This page records a search among 15 crystals of three elements for a density of 9.641 g/cm³, within 0.200 g/cm³. Each candidate is calculated in turn with LDA in VASP 6.6.1.

Known values of mean atomic mass for all candidates are given in the following table.

```
candidate	mean atomic mass (u)
La2Si3O9 (P6_3/m)	36.15
Ga2InAs3 (I-4m2)	79.84
InWO4 (Cmmm)	60.44
Ga2CoRu (P4/mmm)	74.86
Ge2SeS (P4/mmm)	64.07
MnNiP (Pnma)	48.20
Al2GaAs3 (P3m1)	58.08
Ti7TaSi8 (Pmmm)	46.29
Zn2Ni6C (Fm-3m)	54.99
InCu6Sn (P-6m2)	76.85
Mn3Fe3Sn2 (P-6m2)	71.22
TiAlW2 (Heusler)	110.63
Al3Sb2As5 (R3m)	69.91
Sc5GaN6 (P-3m1)	31.55
MgGeAs2 (I-42d)	61.69
```

For crystals of three elements, earlier results indicate that the density is mostly higher when the mean atomic mass is higher. This trend was applied when selecting candidates.

Ti7TaSi8 is calculated first, and its density comes out as 5.491 g/cm³.

Too low a value is found, so the search moves to a higher mean atomic mass. For InCu6Sn, with 76.85 u, 9.590 g/cm³ is obtained.

Since the result lies within the tolerance of the target, the search among the crystals is ended here, after two runs.